The question addressed here is at which biaxial strain in the (11-20) plane the density of Al2GaAs3 (P3m1) comes to 3.99 g/cm³, allowing a deviation of 0.01 g/cm³. Calculations with PET-OMat-S, run in UPET 0.3.1, are used to answer it. Calculations in this data set can be run only at 0, +0.8, +1.6 and +2.4 %, and no intermediate settings are available.

At +2.4 %, the starting point, the calculation yields 3.94 g/cm³.

The result up to here was too low. Given that stretching a crystal usually lowers its density, the appropriate next setting was +1.6 %, and it gave 3.99 g/cm³.

This is within the tolerance of the target, so the search ended here after two runs.